## BaCaHfTiO6 (I-4): reaching a target change in volume per atom by varying the pressure

For BaCaHfTiO6 (I-4), we look for the pressure that brings the change in volume per atom to −4.03 %, allowing a tolerance of 0.20 %. Each run is a PET-OMAD-S+D3(BJ) calculation in UPET. Keep in mind that runs are possible at 2.5, 5, 7.5 and 10 GPa and at no other settings.

At 5 GPa, the first calculation yields −2.75 %.

Since the result is too high and one run does not show which way to move, a second run follows at 10 GPa. It yields −5.15 %.

A linear estimate from the last two runs points to about 7.7 GPa. The nearest setting we can use is 7.5 GPa, and it gives −3.99 %.

With this, the target of −4.03 % is met within the tolerance, and we stop.